To find the biaxial strain in the (001) plane at which SrTiO3 (cubic perovskite) has an in-plane stress of 5.926 GPa (within 0.600 GPa), I ran PBEsol calculations in CP2K 2026.2. Runs are restricted to the following settings: -1.6, -0.8, +0.8 and +1.6 %.

I started at +0.8 %, which gives 2.962 GPa. So far the value is too low. The next setting follows from the fact that more stretching needs more tensile stress, which points to +1.6 %. Its result is 5.681 GPa. The value is acceptably close to 5.926 GPa, so no further runs are needed.